To find a crystal with an effective hole mass of 1.429 mₑ (within 0.100 mₑ) among 11 crystals of three elements, I ran GLLB-SC calculations in GPAW, one candidate after another. Bear in mind that the structures were relaxed with a different method, PBEsol, before these runs. The table below gives the minimum direct gap for each candidate, taken from earlier calculations.

\begin{tabular}{lrr}
\hline
candidate & structure & minimum direct gap (eV) \\
\hline
Cd4SiS6 & Cc & 3.014 \\
Ga3As2P & Pmm2 & 1.579 \\
CaSb2O6 & P-31m & 5.845 \\
GaBP2 & P-4m2 & 1.113 \\
BaZn2P2 & P-3m1 & 1.316 \\
SrCaO2 & P-6m2 & 6.569 \\
Zn4SeS3 & P3m1 & 2.900 \\
ZnSiP2 & I-42d & 2.203 \\
Al5GaSb6 & P3m1 & 1.026 \\
Nb2PbO6 & R3 & 4.784 \\
HfSnN2 & Ima2 & 2.723 \\
\hline
\end{tabular}

I chose candidates with one trend in mind: in earlier results for crystals of three elements, those with a larger minimum direct gap tend to have a larger effective hole mass.

The first candidate was BaZn2P2, with an effective hole mass of 0.242 mₑ. With the result too low, I turned to Cd4SiS6, which has a larger minimum direct gap (3.014 eV), and obtained 1.361 mₑ. So this is the crystal in question, and the search ended after two runs.